### Selecting from crystals that contain tungsten by formation energy

From a set of 12 crystals that contain tungsten, a crystal with a formation energy of -0.7666 eV/atom, within 0.0600 eV/atom, is to be found. For this, PBEsol calculations in Quantum ESPRESSO are carried out on one candidate after another.

Values of mean atomic mass, already available for each candidate, are as follows.

| candidate | structure | mean atomic mass (u) |
|---|---|---|
| MgZnW2N4 | Imm2 | 64.2 |
| WN | P6_3/mmc | 98.9 |
| TaWMoN3 | P3m1 | 83.8 |
| TaWC2 | R-3m | 97.2 |
| Ta2Nb2WGe5 | R-3m | 109.5 |
| V3WSi2C2 | P3m1 | 52.1 |
| W3Mo2N5 | Amm2 | 81.3 |
| W2SeS6O3 | Cmmm | 57.3 |
| NaLiW2O4 | C2/m | 57.7 |
| VW3O8 | C2/m | 60.9 |
| IrRu5WMo | Amm2 | 122.2 |
| Ta2WN3 | P-62m | 98.0 |

For crystals that contain tungsten, the formation energy is mostly higher where the mean atomic mass is higher, according to earlier results. This relation informs the selection.

For VW3O8, the first candidate, the result is -2.0790 eV/atom. This is below the target, so a crystal with a higher mean atomic mass is taken next. The choice is WN, whose mean atomic mass is 98.9 u, and it gives -0.4063 eV/atom. Joining the last two results by a straight line places the target near a mean atomic mass of 90.7 u. Among the candidates left, TaWC2 (97.2 u) is the closest, and its calculation yields -0.2487 eV/atom. Against the expected tendency, TaWC2 takes the result further from the target. The mean atomic mass evidently does not determine the outcome alone, and the search goes on. Because the result lies above the target, the choice falls on a crystal with a lower mean atomic mass, namely W3Mo2N5 (81.3 u). The calculated value is -0.4064 eV/atom. The result lies above the target. Moving to a lower mean atomic mass, the next candidate is MgZnW2N4 (64.2 u), which gives -0.7526 eV/atom. This lies within the tolerance, and the crystal is accordingly the one being looked for.